Search among 12 crystals of space group C2/m for a maximum zone-centre phonon frequency without LO shift of 249.01 cm⁻¹ (tolerance 20.00 cm⁻¹). Each candidate run separately, SevenNet-0 in SevenNet.

Candidates with their known mean atomic mass:

| candidate | mean atomic mass (u) |
|---|---|
| HfTi2TaO8 | 49 |
| Ti2CuMo9 | 85 |
| Mg3Zn2O5 | 28 |
| MgHfO3 | 50 |
| InAsOF5 | 38 |
| Sr2NbRuO6 | 47 |
| Mg5Sn2O7 | 34 |
| LaScCu2O4 | 47 |
| CdPb5S6 | 112 |
| Ta8Nb2Ge5 | 133 |
| LaTiFe4Si4 | 52 |
| GdGaO3 | 55 |

Earlier results for crystals of space group C2/m show that a higher mean atomic mass mostly goes with a lower maximum zone-centre phonon frequency without LO shift. This guides the choice of candidates here.

First candidate: InAsOF5. Maximum zone-centre phonon frequency without LO shift: 729.32 cm⁻¹. Above target. The next candidate, Ta8Nb2Ge5, has a higher mean atomic mass of 133 u and returns 255.55 cm⁻¹. Accepted as the crystal looked for. Total: two runs.